**Point defects in crystals that contain nickel: screening for a target change in volume per atom**

This report follows a search among 10 point defects in crystals that contain nickel. The target is a change in volume per atom of 1.248 % within 0.200 %, and we calculate each candidate with PBE in SIESTA 5.4.2.

The table shows the distance to the site's neighbours of every candidate, taken from earlier calculations.

```
candidate,crystal structure,defect,mean distance to neighbours (Å)
Al4NiCu3,P4/mmm,25% In,2.93
Ni3Cu3Sn2,P-6m2,16.7% Ag,2.75
NiPt4Si5,P3m1,6.67% Al,2.60
CoNi2Si6,P-3m1,25% Cu,2.42
FeNi3,Cmmm,16.7% Cu,2.52
Ni7Pt,C2/m,14.3% Pd,2.60
Ni3Sn2S2,R-3m,12.5% P,2.21
Al4Ni3Pt,P4/mmm,16.7% Ag,2.60
MgNi2O4,I4_1/a,12.5% Mn,1.92
MnNi2Sb,Heusler,25% Li,2.68
```

For point defects in crystals that contain nickel, earlier results show that the change in volume per atom mostly rises with the distance to the site's neighbours, with a larger distance to the site's neighbours giving a larger change in volume per atom. This steers the search.

For Al4Ni3Pt with 16.7% Ag, the first candidate, we get 4.475 %.

The last value lies above the target, so the next candidate needs a smaller distance to the site's neighbours. We choose Ni3Sn2S2 with 12.5% P (2.21 Å), which gives -0.592 %.

By linear estimate from the last two results, the target lies near a distance to the site's neighbours of 2.35 Å. The closest remaining candidate, CoNi2Si6 with 25% Cu at 2.42 Å, gives 2.264 %.

The search ends without a match. The results so far and the rule that guides the search place the wanted crystal at a distance to the site's neighbours between 2.21 Å and 2.42 Å, but none of the untried candidates falls in that range. The closest result is that of CoNi2Si6 with 25% Cu, at 2.264 %.